To find, among 12 crystals that contain arsenic, the one with an effective electron mass of 0.31 mₑ, within 0.01 mₑ, I calculated the candidates one by one using r2SCAN in the unnamed plane-wave code.

Earlier calculations give the band gap for every candidate, and I have collected these in the following table.

| candidate | structure | band gap (eV) |
|---|---|---|
| Ga4SbAs2P | Cm | 0.4 |
| GaInAsP | P-4m2 | 0.9 |
| Al4Sb3As | R3m | 0.8 |
| AlGa5As6 | R3 | 1.1 |
| Ga5InAs3P3 | P31m | 1.0 |
| Ga3In4AsP6 | Cm | 1.2 |
| ZnInAsSe | R3m | 0.6 |
| AlGaInAs3 | C222_1 | 1.1 |
| Al4GaIn5Sb8As2 | C2 | 0.6 |
| LaAl2AsO6 | R32 | 1.3 |
| Al3AsP2 | P-4m2 | 1.7 |
| GaInAs2 | Amm2 | 0.3 |

Since earlier results for crystals that contain arsenic show that a larger band gap mostly comes with a larger effective electron mass, I let this guide the choice.

1. The search began with ZnInAsSe, at 0.06 mₑ.
2. The value fell short, so I went on to Al3AsP2, whose band gap of 1.7 eV is larger. It came out at 0.31 mₑ.

That matches 0.31 mₑ, so this crystal is the one the search was after.